**Finding a target volume per atom among crystals of three elements**

The target is a volume per atom of 21.9 Å³, with a tolerance of 0.9 Å³. The candidates are 12 crystals of three elements. The volume per atom comes from r2SCAN+rVV10 calculations in VASP, one crystal at a time.

The mean atomic mass is available for all candidates before the search. The list follows.

\begin{tabular}{lrr}
\hline
candidate & structure & mean atomic mass (u) \\
\hline
BAsI6 & Fm-3m & 105.9 \\
ZnCd2Te3 & P-3m1 & 112.2 \\
BePbBr6 & R-3 & 87.0 \\
SbAsSe4 & P4/mmm & 85.4 \\
NaScTe2 & P4/mmm & 80.8 \\
KScS2 & P4/mmm & 37.0 \\
HgGeCl4 & I-4 & 69.2 \\
ZnSnI6 & Fm-3m & 118.2 \\
SrHfBr6 & R-3 & 93.2 \\
SrHfBr6 & Fm-3m & 93.2 \\
CaSiH6 & P4/mmm & 9.3 \\
Tl2GeF4 & P-42m & 79.6 \\
\hline
\end{tabular}

For crystals of three elements, the mean atomic mass and the volume per atom mostly rise together. Earlier results show this. The choice of the next candidate follows it.

1. BAsI6 is calculated first. It gives 39.8 Å³.
2. This is too high. A crystal with a lower mean atomic mass is next: HgGeCl4, with 69.2 u. It gives 26.5 Å³.
3. The result is above the target. The next candidate should have a lower mean atomic mass. KScS2, at 37.0 u, gives 22.1 Å³.

That is close enough to 21.9 Å³. This crystal is the one looked for.